This brief looks among 12 films with (110) faces that contain mercury for one with a surface energy of 1.058 J/m², with a tolerance of 0.030 J/m². Runs use PET-MAD-S 1.6 in UPET 0.3.1, one candidate at a time. Known mean nearest-neighbour distances from earlier calculations, one per candidate:

\begin{tabular}{lrrr}
\hline
candidate & crystal structure & film & mean nearest-neighbour distance (Å) \\
\hline
Na2HgSn(110) & F-43m & 7.6 Å & 3.0174 \\
HgCdSe2(110) & Pmn2\_1 & 11.4 Å & 2.6048 \\
YHg(110) & CsCl type & 13.0 Å & 3.1991 \\
Hg2TeSe(110) & Pmc2\_1 & 7.8 Å & 2.6617 \\
KHg2(110) & Imma & 4.3 Å & 3.1909 \\
ZnCu2Hg(110) & Pmmm & 8.6 Å & 2.5912 \\
LaMgHg2(110) & Heusler & 7.9 Å & 3.1291 \\
HgSe(110) & zinc blende & 4.4 Å & 2.5864 \\
HgTe(110) & zinc blende & 13.8 Å & 2.8005 \\
Hg2SeS(110) & Pmc2\_1 & 3.7 Å & 2.5085 \\
CsYHgSe3(110) & Cmcm & 12.2 Å & 2.8181 \\
HgS(110) & zinc blende & 10.4 Å & 2.5156 \\
\hline
\end{tabular}

Within films with (110) faces that contain mercury, earlier results link a larger mean nearest-neighbour distance to a higher surface energy in most cases. I let this steer the search. The first candidate is Na2HgSn(110), and its surface energy comes out as 0.395 J/m². Since the value falls short, I move to a larger mean nearest-neighbour distance and choose YHg(110) (3.1991 Å). The result is 1.065 J/m². This crystal fits the requirement. Search complete.